We search for the biaxial strain in the (0001) plane that brings the strain normal to the plane of GaAs (wurtzite) to -0.6 %, within 0.1 %, using PBEsol+D3 calculations in GPAW. The available settings are limited to -3, -1.5, +1.5 and +3 %.

We start at +3 % and obtain -1.1 %. The result so far is too low. The search continues on the side indicated by the fact that a crystal that is stretched in a plane usually gets thinner across it, with -1.5 % giving 0.6 %. Fitting a straight line to the last two runs puts the target near +1.7 %. At +1.5 %, the nearest available setting, the result is -0.6 %. This lies within the tolerance, and the search is complete.